Search over uniaxial strain along y for a target shortest interatomic distance of La (P6_3/mmc)

For La (P6_3/mmc), I searched for the uniaxial strain along y that brings the shortest interatomic distance to 3.723 Å ± 0.002 Å. All runs used r2SCAN in the unnamed code. In this setup, runs are possible only at 0, +0.52, +0.95 and +2.94 %.

Starting point: 0 %, result 3.718 Å. The value so far is too low. Since stretching a crystal usually moves its atoms apart, I moved to +0.95 %, which gave 3.727 Å. A straight line through the last two runs reaches the target at about +0.53 %. The nearest available setting is +0.52 %, which gave 3.726 Å. I found no setting that gives 3.723 Å within the tolerance. The settings 0 % and +0.52 % are adjacent, and their results lie on either side of the target without reaching it. Of the two, +0.52 % comes closest with 3.726 Å. Interpolating linearly, the target would be reached at about +0.32 %.